Looking for the biaxial strain in the (0001) plane that gives CrMoC2 (R-3m) a Fermi velocity of 3.80 ×10⁵ m/s (within 0.02 ×10⁵ m/s). Using LDA in CP2K 2026.2. Crystal structures: relaxed with PBE first. The values here were calculated on those. We can compute at -2, -1, 0, +1 and +2 % and at no other settings.

First calculation at 0 % gives 3.69 ×10⁵ m/s.

Under the target. A second setting is needed, +1 %. Result is 3.80 ×10⁵ m/s. This is within the tolerance of the target. The search ends.